## Which thickness of a film with (001) faces gives ZrAs2 (Pnma) the wanted surface energy

Question: for which thickness of a film with (001) faces is the surface energy of ZrAs2 (Pnma) equal to 0.96 J/m², within 0.01 J/m²? I settle it with calculations at the PBE level in Quantum ESPRESSO 7.5. I can only carry out calculations at 4.6, 9.1, 13.7 and 18.2 Å and at no other setting.

Starting at 13.7 Å, I get 1.20 J/m².

The value is above the target. To learn which direction lowers it, I run a second point at 18.2 Å and get 1.21 J/m².

Since the last step went the wrong way, I reverse and calculate at 9.1 Å. The result is 1.17 J/m².

That moved toward the target but fell short. I continue to 4.6 Å and get 0.95 J/m².

This satisfies the tolerance, so no further run is needed.